# Pressure as a means of setting the density of TaNbS5 (I4mm)

We seek the pressure at which the density of TaNbS5 (I4mm) equals 3.284 g/cm³ to within 0.010 g/cm³. The calculations use PET-OMAD-S as implemented in UPET. Runs are limited to 0, 1, 2 and 3 GPa, and no intermediate settings are available.

We begin at 0 GPa, which gives 3.075 g/cm³. So far the value is too low. It is known that pressure raises the density. The search therefore moves to 1 GPa, which gives 3.136 g/cm³.

A linear estimate from the last two results places the target near 3.4 GPa. We therefore run at 3 GPa, the closest available setting, and obtain 3.279 g/cm³. The target value is thus reached within the tolerance, and the search ends at this point.